Here we search 14 crystals that contain lithium for a band gap of 8.2 eV. The tolerance is 0.3 eV. We calculate one candidate after the other with HSE06 in VASP. The crystal structures were relaxed beforehand with a different method, PBEsol.

We do not need to calculate the mean atomic mass. It is known for all candidates:

| candidate | mean atomic mass (u) |
|---|---|
| LiCrS2 (C2/m) | 30.76 |
| NaLi3Cl4 (Pm-3m) | 23.20 |
| LiCl (wurtzite) | 21.20 |
| LiGaSe2 (R3m) | 58.65 |
| NaLi5S6 (Amm2) | 20.84 |
| LiNbO3 (C2/m) | 29.57 |
| Cs2LiInCl6 (R-3m) | 60.03 |
| LiCrO2 (C2/m) | 22.73 |
| LiAlO2 (R-3m) | 16.48 |
| LiCdCl3 (cubic perovskite) | 45.14 |
| Li2TaNbS6 (R3) | 48.01 |
| LiF (rock salt) | 12.97 |
| KNaLi2Te2 (Pccm) | 55.19 |
| LiAgCl2 (R3m) | 46.43 |

Earlier results for crystals that contain lithium link the two properties the opposite way: a higher mean atomic mass mostly comes with a smaller band gap. This holds for crystals that contain lithium, and we use it to guide the choice.

The first candidate is Li2TaNbS6. Its band gap comes out as 1.7 eV. That is too low. So next we pick a crystal with a lower mean atomic mass: LiF, at 12.97 u. It gives 11.6 eV. From the last two results, a straight line points to a mean atomic mass of roughly 25.00 u. We take NaLi3Cl4, with 23.20 u, as the closest. It gives 7.4 eV. Draw a straight line through the last two results. It reaches the target near a mean atomic mass of 21.25 u. The closest remaining candidate is LiCl (21.20 u), and it gives 7.3 eV. For LiCl, the value went the wrong way. The rule of thumb did not hold here. The mean atomic mass is only part of the story, so we continue. We are below the target. So we look for a lower mean atomic mass. LiAlO2, at 16.48 u, gives 8.3 eV. This is the crystal we were looking for.